For BaCaNb2O6 (P4/mmm), the shear strain between [001] and [110] that gives a mean nearest-neighbour distance of 2.1905 Å, within 0.0006 Å, is sought with MACE-MPA-0 calculations in MACE 0.3.16. Only the settings 0, +1.8, +3.6 and +5.4 % are available for runs.

Run one: 0 %, with 2.1989 Å. The first run used the extreme setting and gave a value that is too high, so only settings on one side remain. The next is +3.6 %, which gives 2.1919 Å. Going further in the same direction, to +5.4 %, gives 2.1887 Å. The search ends without a match. The target of 2.1905 Å falls between the results for +3.6 % and +5.4 %, both outside tolerance. +3.6 % comes closest with 2.1919 Å, and linear interpolation puts the target at about +4.4 %.